### Finding the strain along [010] under uniaxial stress that gives Ti2Ta3C5 (C2/m) a chosen density

Goal: a density of 10.886 g/cm³ for Ti2Ta3C5 (C2/m), within 0.010 g/cm³, by choosing the strain along [010] under uniaxial stress. Method: PBEsol, run in SIESTA 5.4.2. Runs are available only at -1.5, -0.75, 0, +0.75 and +1.5 %.

First run: at -0.75 %, the result is 11.002 g/cm³. At this point the value is too high. A known fact helps here: stretching a crystal usually lowers its density. It points the search toward 0 %. The value for 0 % is 10.944 g/cm³. Fitting a straight line to the last two runs gives about +0.75 %. So the next run is at +0.75 %. It gives 10.884 g/cm³. The result is close enough to 10.886 g/cm³. The search is complete after three runs.